## A set minimum direct gap sought among crystals that contain germanium

The question was which of 9 crystals that contain germanium came to a minimum direct gap of 0.434 eV, within 0.090 eV. Candidates were calculated one after the other with MS2 in VASP. Structures used here came from an earlier relaxation with PBEsol. Before the runs, the mean atomic mass of all candidates was available, as follows.

```
candidate,mean atomic mass (u)
Si3Ge2 (Imm2),45.9
Ru4Si3Ge (R3),70.1
Ge2SiN4 (Cc),32.8
Si2Ge (C2/m),42.9
In2CdGeO6 (R3),51.1
YTaGe2O6 (Fm-3m),51.1
Ti2GeSnO8 (Pmmm),34.6
Si3Ge2C3 (Fmm2),33.2
Si3GeO8 (C2/m),23.7
```

Previous results for crystals that contain germanium had shown that the minimum direct gap was mostly smaller where the mean atomic mass was higher. This was used to pick candidates. First candidate: Si3Ge2. Its minimum direct gap came out as 1.113 eV. To bring the value down toward the target, a higher mean atomic mass was tried: In2CdGeO6, at 51.1 u, which gave 1.402 eV. For In2CdGeO6, the result moved away from the target, against the expected trend. The mean atomic mass alone did not settle it. The search was continued. Since the value was too high, the next candidate needed a higher mean atomic mass. Ru4Si3Ge, at 70.1 u, was run and gave 0.434 eV. Its result lay within the tolerance, so this was the crystal looked for. The search ended after three runs.